Searching among films with (0001) faces for a given work function

The goal is a work function of 4.18 eV, to within 0.06 eV, among 13 films with (0001) faces. Candidates are calculated one after another with PBEsol in VASP. For every candidate, the mean nearest-neighbour distance is already available from previous calculations and is listed below.

| candidate | crystal structure | film | mean nearest-neighbour distance (Å) |
|---|---|---|---|
| SnSb(0001) | – | 7 Å, Sn at the surface | 2.879 |
| In3Ni2(0001) | – | 11 Å, In at the surface | 2.619 |
| In(0001) | P6_3/mmc | 5.4 Å | 3.302 |
| LaAu3(0001) | P6_3/mmc | 4.7 Å | 2.983 |
| Zr3CN(0001) | R-3 | 15.8 Å | 2.212 |
| AlIn2Ni2(0001) | – | 10 Å, Al at the surface | 2.512 |
| LuAl3(0001) | P6_3/mmc | 6.9 Å | 2.799 |
| Ni3S2(0001) | R32 | 14.0 Å | 2.199 |
| Au(0001) | P6_3/mmc | 12.0 Å | 2.866 |
| Mn3Al3Ir2(0001) | – | 8 Å, Al at the surface | 2.458 |
| Pb(0001) | hcp | 14.9 Å | 3.416 |
| TiNiO3(0001) | R-3 | 18.1 Å | 1.890 |
| Nb2WMo2(0001) | R-3m | 13.8 Å | 2.661 |

In earlier results for films with (0001) faces, mean nearest-neighbour distances and work functions mostly move in opposite directions: a larger mean nearest-neighbour distance, a smaller work function. The selection follows this trend. The calculation for Pb(0001), the first candidate, yields 3.83 eV. The result is below the target. We move to a smaller mean nearest-neighbour distance and take In(0001) (3.302 Å), which gives 4.09 eV. Since that is too low, LaAu3(0001), with a smaller mean nearest-neighbour distance of 2.983 Å, is next. Result: 4.14 eV. That is the crystal sought. Search complete after three runs.